Among 11 sheets that contain sulfur, we look for one whose ionisation energy lies within 0.06 eV of 6.71 eV. The calculations use VASP at the SCAN level, one candidate at a time. The geometries used here were obtained from an earlier relaxation with PBE+D3(BJ).

For reference, the table below lists the band gap of every candidate, taken from earlier calculations.

| candidate | form | band gap (eV) |
|---|---|---|
| SnS2 | 2 layers | 1.7 |
| ZrHf2S6 | 2 layers | 1.4 |
| HfS2 | 4 layers | 1.3 |
| WMoS4 | single layer | 1.9 |
| Sb6Te8S | 2 layers | 0.5 |
| ZrS2 | 2 layers | 1.3 |
| PtS2 | 4 layers | 0.6 |
| MoS2 | single layer | 1.9 |
| Sb2S3 | 2 layers | 1.2 |
| WS3 | 3 layers | 1.2 |
| Bi2Sb2Te3S3 | 2 layers | 0.5 |

Earlier results for sheets that contain sulfur show that those with a larger band gap mostly have a higher ionisation energy, and this guides the choice of the next candidate.

The calculation for WS3, the first candidate, yields an ionisation energy of 6.05 eV.

Since the value is too low, SnS2 is tried next because of its larger band gap of 1.7 eV. Its result is 7.04 eV.

From the last two results, a linear estimate places the target at about 1.5 eV in band gap. Among those left, ZrHf2S6 is nearest, with 1.4 eV, and returns 6.67 eV.

The value is close enough to 6.71 eV, so this is the crystal required.